## Selecting from films with (110) faces by electron affinity

Target: an electron affinity of 4.53 eV, within 0.20 eV, among 11 films with (110) faces. Candidates are run one by one with HSE06@PBE in GPAW. Structural relaxation used a different method, LDA.

For each candidate, the band gap from earlier calculations is as follows.

\begin{tabular}{lrrr}
\hline
candidate & crystal structure & film & band gap (eV) \\
\hline
KNa2TlH4(110) & – & 10 Å, Tl at the surface & 2.190 \\
GaPO4(110) & C222\_1 & 14.5 Å & 6.215 \\
CaF2(110) & fluorite & 9.4 Å & 7.633 \\
CsCl(110) & CsCl type & 16.8 Å & 5.743 \\
Ta2O5(110) & Cmmm & 7.3 Å & 4.674 \\
ZrSnS4(110) & Imma & 7.6 Å & 1.902 \\
PbSe(110) & rock salt & 4.4 Å & 2.088 \\
MgO(110) & zinc blende & 9.6 Å & 4.608 \\
MgZnO2(110) & P4/mmm & 12.6 Å & 3.241 \\
CdO(110) & – & 14 Å, Cd at the surface & 1.018 \\
CdF2(110) & fluorite & 11.2 Å & 5.171 \\
\hline
\end{tabular}

Among films with (110) faces, a larger band gap has mostly gone with a smaller electron affinity in earlier results, and the choice follows this. For CsCl(110), the first candidate, the result is 0.71 eV. The result falls short, so the search moves to a smaller band gap: ZrSnS4(110) (1.902 eV) yields 4.80 eV. The last two results, on a straight line, call for a band gap near 2.156 eV. KNa2TlH4(110) comes closest with 2.190 eV and gives 1.61 eV. Too low, so next is PbSe(110), with its smaller band gap (2.088 eV). It comes out at 3.04 eV. Outcome: no match. The results and the search rule set a window for band gap from 1.902 eV to 2.088 eV. No untried candidate lies in the window. The closest result was 4.80 eV, for ZrSnS4(110).